### Searching crystals that contain potassium for a wanted band gap

We have 13 crystals that contain potassium. We want one with a band gap of 0.8 eV, give or take 0.1 eV. Each candidate is calculated in turn with r2SCAN+rVV10 in VASP 6.6.1. Structure relaxation was done separately, with PBEsol. Each candidate's mean atomic mass is known in advance, as follows:

| candidate | structure | mean atomic mass (u) |
|---|---|---|
| KInTe2 | I4/mcm | 102.3 |
| KTeCN | Pbcm | 48.2 |
| CsKY2Cd2N4 | I-42m | 63.1 |
| KLaIrO4 | I4mm | 62.0 |
| KHf2FeO6 | Amm2 | 54.8 |
| KO | P-62m | 27.5 |
| KBeSb | P6_3mc | 56.6 |
| KNaGa2O4 | P1 | 33.2 |
| KSbO2 | C2/c | 48.2 |
| KNaGa2O4 | C2/m | 33.2 |
| K3Sb | P6_3/mmc | 59.8 |
| KNaGa2O4 | P-1 | 33.2 |
| KLiBi2O6 | R3 | 56.0 |

Earlier results for crystals that contain potassium show a trend. Those with a higher mean atomic mass mostly have a smaller band gap. We use this to guide the choice.

The search begins with KNaGa2O4 (P1), which gives 3.6 eV. Too high. The next choice is CsKY2Cd2N4, whose mean atomic mass is higher, at 63.1 u. Its result is 0.5 eV. The linear estimate from the last two results is a mean atomic mass of about 60.2 u. Among the remaining candidates, K3Sb is nearest, with 59.8 u. The result is 0.8 eV. This crystal is the one sought. The search took three runs.